## Search for the share of S replaced by Se at which ZnS (zinc blende) reaches a given density

The search looks for the share of S replaced by Se that brings the density of ZnS (zinc blende) to 5.0 g/cm³ within 0.1 g/cm³, using vdW-DF3-opt2 calculations in Quantum ESPRESSO. Only the settings 0, 25, 50, 75 and 100 % are available for runs.

The first run, at 100 %, gives 5.3 g/cm³. The value from the first run, made at an end of the range, is too high. The settings left all lie on one side. The next run uses 50 % and yields 4.7 g/cm³.

A straight line through the last two runs reaches the target at about 75 %. The nearest available setting, 75 %, gives 5.0 g/cm³. The result lies within the tolerance of the target, and the search stops after three runs.